## Single layers that contain selenium: locating a target electron affinity

Exercise: which of 15 single layers that contain selenium has an electron affinity of 3.868 eV, within 0.080 eV? The electron affinity is calculated one candidate at a time with PBE in the unnamed code.

The table lists the band gap of every candidate, taken from earlier calculations.

| candidate | band gap (eV) |
|---|---|
| BiSbSe3 | 0.6 |
| BiSb3Te4Se2 | 0.7 |
| Ti2PtSe3S3 | 0.1 |
| MoSe2 | 1.4 |
| WMoSe4 | 1.5 |
| In4Te2SeS | 1.3 |
| Zr2Se3S | 0.5 |
| Bi2Sb2Te3SeS2 | 0.6 |
| HfSn3SeS7 | 0.7 |
| Al7GaTe2Se2S4 | 1.5 |
| ZrTiSe4 | 0.0 |
| Bi2Sb2Te2SeS3 | 0.4 |
| Si2Se3S | 2.8 |
| TiW2Se5S | 0.5 |
| Sn2SeS | 1.2 |

For single layers that contain selenium, earlier results indicate that the electron affinity is mostly smaller where the band gap is larger. The choice of candidates follows this trend.

For Zr2Se3S, the first candidate, the calculation gives 5.202 eV.

The result exceeds the target. We therefore choose WMoSe4, whose band gap is larger (1.5 eV), and obtain 3.745 eV.

Linear estimate from the last two points: a band gap of about 1.4 eV. The closest remaining candidate is MoSe2, at 1.4 eV, which gives 3.870 eV.

This is the required crystal. The search took three runs.